This search aims to find the pressure at which Si3SnC4 (P-43m) attains a lattice parameter a of 4.4431 Å, to within 0.0040 Å, using PBEsol calculations in VASP. Because the runs could be performed only at 0, 4, 8 and 12 GPa, the search for the wanted value is restricted to these settings.

Starting at 0 GPa, the calculation returns 4.5230 Å. The value so far was too high. Because pressure usually shortens the lattice parameters, the next run used 4 GPa, which gave 4.4936 Å. A straight line through the last two runs reaches the target at about 10.9 GPa. The nearest available setting is 12 GPa, which gives 4.4412 Å. This meets the target of 4.4431 Å within the tolerance, and the search stops.